Among 12 single layers, the one with an effective hole mass of 2.09 mₑ, within 0.10 mₑ, was sought. The effective hole mass was calculated for one candidate at a time with PBE in GPAW.

Values of the band gap, obtained in earlier calculations, are available for all candidates and are listed below.

| candidate | band gap (eV) |
|---|---|
| Cd2PI | 0.58 |
| Zr2SnS6 | 0.72 |
| PtO2 | 1.66 |
| AuBr | 2.08 |
| Ga2In6Se5S3 | 1.55 |
| Ge6Sn2Se5S3 | 1.07 |
| AuCl | 2.24 |
| Ge8Te5Se3 | 0.96 |
| TiO2 | 2.70 |
| ZrSn2Se3S3 | 0.42 |
| YInTe2Cl2 | 1.89 |
| AuI | 2.15 |

Among single layers, a larger band gap has been found in earlier results to go mostly with a larger effective hole mass, and the choice of candidates was guided accordingly. The search was begun with Ge6Sn2Se5S3, for which 0.35 mₑ was obtained. As the value fell short of the target, AuBr, whose band gap is larger at 2.08 eV, was calculated next and gave 0.55 mₑ. Too low a result led to the choice of a crystal with a larger band gap, namely TiO2 (2.70 eV), which yielded 2.13 mₑ. With this, the sought crystal was found after three runs in total.